This section finds the biaxial strain in the (10-10) plane at which LuOs3B2 (P6/mmm) has a mean nearest-neighbour distance of 2.3009 Å, within 0.0020 Å. The runs use PET-MAD-S 1.6 in UPET 0.3.1. The available runs are limited to -1.6, -0.8, 0, +0.8 and +1.6 %.

The first setting is +1.6 %. It gives 2.3466 Å. The next run uses +0.8 % and gives 2.3351 Å. This choice follows from the last result, which was too high, and from the fact that stretching a crystal usually moves its atoms apart. A straight line through the last two runs reaches the target at about -1.58 %. The nearest setting available is -1.6 %. It gives 2.3018 Å. With 2.3018 Å at -1.6 %, the target of 2.3009 Å is reached.